Among 11 crystals of four elements, we looked for one with an elastic constant C13 of 31 GPa, allowing 3 GPa, and evaluated the candidates one by one with PBEsol in Quantum ESPRESSO 7.5.

For each candidate the volume per atom is already known from earlier calculations:

| candidate | structure | volume per atom (Å³) |
|---|---|---|
| AlIn2AsP2 | P3m1 | 24.47 |
| AlInSbP | P3m1 | 26.85 |
| CaMgC2O6 | R-3 | 10.63 |
| Al2BAsP2 | P3m1 | 18.20 |
| AlGa2Sb2P | I-4m2 | 25.69 |
| Mg2ZnCdO4 | R-3m | 10.35 |
| AgCNO | R3m | 14.63 |
| ZnCd2TeS2 | P3m1 | 25.79 |
| BaLaAlO4 | I4mm | 13.42 |
| Zr2HfTiN4 | P4/mmm | 11.16 |
| SrTiAl2O6 | P4/mmm | 9.81 |

In earlier results for crystals of four elements, the elastic constant C13 was mostly lower where the volume per atom was larger. The search uses this as a guide.

1. We started with Al2BAsP2, which gives 50 GPa.
2. Too high, so a larger volume per atom was needed next. AlIn2AsP2, with a volume per atom of 24.47 Å³, yields 38 GPa.
3. The value is above the target, and the next candidate therefore has a larger volume per atom. For ZnCd2TeS2, with 25.79 Å³, the result is 39 GPa.
4. With ZnCd2TeS2 the value moved the wrong way, so the volume per atom is not the only factor at work, and we carried on with the remaining candidates. Since the result is too high, we chose AlInSbP, whose volume per atom is larger at 26.85 Å³, and obtained 32 GPa.

The target, 31 GPa, is thus matched within the tolerance, and the search ends with this crystal after four runs.